Target: a Fermi velocity of 3.14 ×10⁵ m/s for ZrCu (CsCl type), within 0.01 ×10⁵ m/s. Calculations with LDA in Elk search over biaxial strain in the (111) plane. The search is limited to runs at -1.5, 0, +1.5 and +3 %.

The first run, at +1.5 %, gives 3.08 ×10⁵ m/s. This is below the target. To find the direction, a second run follows at +3 %, giving 3.02 ×10⁵ m/s.

On a straight line through the last two points, the target lies at about 0.0 %. A run at the nearest setting, 0 %, gives 3.14 ×10⁵ m/s. That meets the target of 3.14 ×10⁵ m/s within tolerance. The search stops here, after three runs.